The question is which pressure brings the volume per atom of In6SbAs2P3 (P-4m2) to 27.5 Å³, within 0.1 Å³. It is answered by PBEsol calculations carried out with GPAW. Runs are available at 0, 2, 4, 6 and 8 GPa and at no intermediate or further settings.

The run at 6 GPa is the first and gives 25.4 Å³. So far the result is too low. From physics, pressure lowers the volume per atom. Accordingly, 4 GPa was run next, and it gave 26.0 Å³.

A linear estimate based on the last two runs gives -1.0 GPa. This is rounded to the nearest available setting, 0 GPa, which gives 27.6 Å³. Since this is close enough to 27.5 Å³, the search is complete.